Among 12 crystals that contain rhodium, I searched for one with a degree of spin polarisation near the Fermi level of 59.7 %, within 2.0 %. The calculations used r2SCAN in VASP, one candidate per run. The geometries come from an earlier relaxation with PBE. That is not the method behind the values here. Below is the mean atomic mass of each candidate, known before the search.

| candidate | mean atomic mass (u) |
|---|---|
| Co2AgRh (P3m1) | 82.2 |
| Al2CoRh (P4/mmm) | 54.0 |
| Al3CoPtRh (P4mm) | 73.0 |
| CeIn5Rh (P4/mmm) | 116.7 |
| CuRh (Pmma) | 83.2 |
| CoRhRu (Imm2) | 87.6 |
| Mn3Al3Rh2 (P-6m2) | 56.4 |
| Co2NiRh (P3m1) | 69.9 |
| NiPt2Rh (P3m1) | 137.9 |
| CoRh (R-3m) | 80.9 |
| MnCd2Rh (Heusler) | 95.7 |
| NiRhRu (P3m1) | 87.6 |

Earlier results tell us something about crystals that contain rhodium. When the mean atomic mass is higher, the degree of spin polarisation near the Fermi level is mostly lower. I relied on that.

The search began with NiRhRu. That gives 15.2 %.

This falls short. Mn3Al3Rh2 has a lower mean atomic mass, 56.4 u, so I tried it next. It gives 80.2 %.

Joining the last two results with a straight line, the target falls at a mean atomic mass of about 66.2 u. Of the remaining crystals, Co2NiRh is closest, at 69.9 u. It gives 61.1 %.

That settles it, after three runs in total.